# Target formation energy among crystals of space group Cm that contain phosphorus

It is to be determined which of 11 crystals of space group Cm that contain phosphorus reaches a formation energy of −0.14 eV/atom, with a tolerance of 0.03 eV/atom. The calculations are run one candidate at a time in VASP, with PBEsol. From earlier calculations, the following values of volume per atom are available for the candidates:

```
candidate      volume per atom (Å³)
Ga2In4Sb2AsP3                 26.68
B3AsP2                        12.20
Al5BP3N3                      13.82
In5As2P3                      26.49
Al3Ga2In3P8                   22.07
Ga2In2BiP3                    25.21
Al6PN5                        11.80
AlGa2InP4                     21.44
AlGa2BP4                      17.80
Sc2AlGa3P3N3                  15.92
Al4In4Sb3AsP4                 26.37
```

Earlier results for crystals of space group Cm that contain phosphorus show that those with a larger volume per atom mostly have a higher formation energy. This was used to guide the choice of candidates.

A first calculation for B3AsP2 yields −0.28 eV/atom.

Since the value is too low, a larger volume per atom is looked for. Al5BP3N3 (13.82 Å³) is chosen and gives −0.53 eV/atom.

Against the rule of thumb, Al5BP3N3 led further from the target, which shows that more than the volume per atom matters. The search is continued nonetheless. Since the value is too low, a larger volume per atom is looked for. Al3Ga2In3P8 (22.07 Å³) is chosen and gives −0.37 eV/atom.

Too low a value is found, so the search moves to a larger volume per atom. For Al4In4Sb3AsP4, with 26.37 Å³, −0.19 eV/atom is obtained.

With the result below the target, Ga2In4Sb2AsP3 is calculated next, as its volume per atom of 26.68 Å³ is larger. This yields −0.15 eV/atom.

The target of −0.14 eV/atom is met within the tolerance, so this crystal is the one that was looked for.